# Volume per atom of crystals of two elements: search for a target value

The aim is a crystal among 9 crystals of two elements whose volume per atom is 17.9 Å³, within 0.6 Å³. The volume per atom is obtained with LDA in the unnamed plane-wave code for one candidate after another.

The table lists the known mean atomic mass of every candidate.

```
candidate	mean atomic mass (u)
BN (P6_3/mmc)	12.4
LaBi (rock salt)	173.9
AlN (P6_3/mmc)	20.5
Cu3Pt (Cu3Au type)	96.4
Ni2H (CdI2 type)	39.5
Ti8C5 (R-3m)	34.1
ZrSe2 (CdI2 type)	83.1
Ir2P (antifluorite)	138.5
Mg2Sn (Fm-3m)	55.8
```

Earlier results for crystals of two elements show that those with a higher mean atomic mass mostly have a larger volume per atom. This trend guided the choice of candidates.

A first calculation for Cu3Pt yields 11.9 Å³.

This is too low, so a crystal with a higher mean atomic mass is next: Ir2P, at 138.5 u. It gives 13.9 Å³.

With the value too low, the next candidate is LaBi, with a higher mean atomic mass (173.9 u). It yields 34.4 Å³.

The results so far and the rule guiding the search place the wanted crystal at a mean atomic mass between 138.5 u and 173.9 u. No untried candidate falls in this range. The closest result was that of Ir2P, at 13.9 Å³.